Calculations with PET-OMat-S in UPET 0.3.1 show at which strain along [11-20] under uniaxial stress the volume per atom of SrTi2B2O7 (R32) comes to 16.143 Å³, within 0.010 Å³. Only the settings -1.5, 0, +1.5 and +3 % are available for runs.

The search begins at 0 %, with a result of 16.164 Å³.
The current result is too high. Because stretching a crystal usually gives it more volume, the search turned to −1.5 %, which gave 16.105 Å³.
The search stops here with no match. The results for −1.5 % and 0 % enclose the target of 16.143 Å³, but neither is close enough. Of the two, 0 % is closer, with 16.164 Å³. A linear estimate puts the target at about −0.5 %.